**A search through crystals of space group P3m1 for a given band gap**

This search covers 11 crystals of space group P3m1. The goal is a band gap of 2.0 eV, within 0.2 eV. Candidates are calculated one at a time with PBE0 in VASP. These calculations start from structures relaxed with r2SCAN.

The table below lists the candidates with their known mean atomic mass.

```
candidate    mean atomic mass (u)
AlGa2SbAs2                   73.0
ZrSi2GeO8                    29.0
ZrHfTiPb3O9                  72.2
Zn2TeSe                      84.3
HfSi2GeO8                    36.3
Cd2HgTe3                    134.7
ZrSiC2                       35.8
TiSi2GeO8                    25.4
Mg2TeSe                      63.8
Ti2Si3C5                     24.0
Al2AsP                       40.0
```

We know something about crystals of space group P3m1 from earlier results. When their mean atomic mass rises, their band gap mostly falls. So a candidate with a higher mean atomic mass likely has a smaller band gap.

The first candidate is Al2AsP. Its band gap comes out as 3.1 eV.

The last result is too high. We therefore try Mg2TeSe, whose mean atomic mass of 63.8 u is higher. This gives 3.3 eV.

Mg2TeSe did not behave as the rule of thumb predicts. Its result moved away from the target. The mean atomic mass is only a rough guide. We go on. We are above the target. Next is Zn2TeSe, with a higher mean atomic mass of 84.3 u. Its result is 2.1 eV.

This is the crystal we were looking for. The search stops here.